Which of 11 crystals of space group Cm that contain sulfur reaches a minimum direct gap of 0.56 eV within 0.06 eV? We answer this by calculating each candidate in turn with HSE06 in VASP. The structures come from a prior relaxation with r2SCAN. For every candidate, we know the mean atomic mass in advance, as the table shows.

| candidate | mean atomic mass (u) |
|---|---|
| ZnCd2Hg3Te3S3 | 114.2 |
| MgAu2SiSe3S | 89.4 |
| GeAs2Te2S2 | 77.4 |
| MgTiS3 | 33.7 |
| Li4Nb4SO7 | 34.0 |
| GaAgHg2Se3S | 106.0 |
| GaAuHg2Se3S | 117.1 |
| Zn4TeSeS2 | 66.5 |
| Sn2Sb2Te3S2 | 103.1 |
| GaCuHg2Se3S | 100.4 |
| TiSn3Se4S4 | 70.7 |

Among crystals of space group Cm that contain sulfur, a higher mean atomic mass mostly goes with a smaller minimum direct gap, according to earlier results. The search uses this to pick the next candidate.

For Sn2Sb2Te3S2, the first candidate, we obtain a minimum direct gap of 0.47 eV. The value falls short, so we move to GaCuHg2Se3S, with a lower mean atomic mass of 100.4 u. It returns 0.57 eV. With this result the search finds its crystal and stops after two runs.